Search among crystals that contain titanium for a target formation energy

To identify a crystal with a formation energy of -0.6149 eV/atom (tolerance 0.0500 eV/atom) among 8 crystals that contain titanium, candidates were calculated sequentially with PET-OMAD-S in UPET 0.3.1.

Values of mean nearest-neighbour distance for each candidate, from earlier calculations, are listed below.

<table>
<tr><th>candidate</th><th>structure</th><th>mean nearest-neighbour distance (Å)</th></tr>
<tr><td>ZrHf3Ti2C3N3</td><td>P31m</td><td>2.1931</td></tr>
<tr><td>TiTaRu2</td><td>P4/mmm</td><td>2.6646</td></tr>
<tr><td>Zr4HfTi2NbSi8</td><td>Pm</td><td>2.5426</td></tr>
<tr><td>TiAl4</td><td>R-3m</td><td>2.7869</td></tr>
<tr><td>TiPtSi2</td><td>Pmn2_1</td><td>2.4989</td></tr>
<tr><td>HfTi3Si2Ge2</td><td>Pmm2</td><td>2.6228</td></tr>
<tr><td>ScTi7</td><td>P-6m2</td><td>2.8573</td></tr>
<tr><td>Zr2HfTiN4</td><td>P2/m</td><td>2.2029</td></tr>
</table>

In earlier results for crystals that contain titanium, mean nearest-neighbour distance and formation energy mostly increase together. Candidates are chosen accordingly.

For ZrHf3Ti2C3N3, the first candidate, the calculated formation energy is -1.2838 eV/atom. Below target. Next is TiPtSi2, with a larger mean nearest-neighbour distance (2.4989 Å). Result: -0.6488 eV/atom. With this result the target of -0.6149 eV/atom is met. This is the crystal sought.